Calculations with HISS (unnamed code) are used to find the thickness of a film with (110) faces that brings the minimum direct gap of Ga2GeTe (I-42d) to 1.76 eV, within 0.02 eV. The calculations used structures relaxed at the HSE06 level. Calculations are available only at the following settings: 4.2, 8.4, 12.6 and 16.8 Å.

At 16.8 Å, the initial calculation yields 1.50 eV.

An extreme setting was tried first. Its result was too low, which leaves only the settings on one side of it. Of these, 12.6 Å is run next and gives 1.56 eV.

The change was in the right direction but insufficient. Continuing to 8.4 Å gives 1.76 eV.

With this result inside the tolerance, the search concludes after three runs.